For Mg4SiGeO8 (P3m1), we search for the strain along [0001] under uniaxial stress that gives a transverse strain of -0.188 %, with a tolerance of 0.050 %. The calculations use rigid-ion Morse in LAMMPS. Runs can only be done at the following settings: -1.6, -0.8, +0.8 and +1.6 %.

Our starting point is -0.8 %, with a result of 0.239 %. We know that a crystal that is stretched in one direction usually shrinks across it. With the current value too high, that points towards +0.8 %, and the run there gives -0.219 %. That falls within the tolerance, so the search is finished.